Which pressure gives the target volume per atom for ZrNbCN (P4/mmm)

I wanted to find the pressure at which ZrNbCN (P4/mmm) had a volume per atom of 11.263 Å³, to within 0.030 Å³, and ran PBEsol calculations in VASP to find it. The calculations could only be run at 0, 4, 8, 12 and 16 GPa.

At 0 GPa, the first result was 11.434 Å³. The result so far was too high, and pressure lowers the volume per atom. That pointed to 8 GPa as the next setting, which gave 11.139 Å³. From a linear estimate based on the last two runs, the target lay at about 4.6 GPa. I used 4 GPa, the nearest setting available, and got 11.281 Å³. That matched the target of 11.263 Å³ within the tolerance, so I stopped.

The runs described above, in the order they were made, were as follows:

| pressure (GPa) | volume per atom (Å³) |
|---|---|
| 0 | 11.434 |
| 8 | 11.139 |
| 4 | 11.281 |